# Finding the number of layers that gives MoSe2 (P6_3/mmc) a target ionisation energy

You vary the number of layers for MoSe2 (P6_3/mmc) until its ionisation energy comes to 5.03 eV within 0.02 eV. The calculations run in ABINIT with PBE+D2. The structures come from an earlier relaxation with PBE+D3(BJ), not with the method used here. Only the settings 1, 2, 3 and 4 layers are available for runs.

A first calculation at 1 layer gives 5.26 eV. The first value is too high, and the setting behind it already lies at the edge of the range. The remaining candidates all lie on one side, and 3 layers comes next. It yields 4.95 eV. The target lies between the results at 1 layer and 3 layers, so the next run uses 2 layers, between the two. It gives 5.03 eV. The value is within the tolerance, and the search ends after three runs.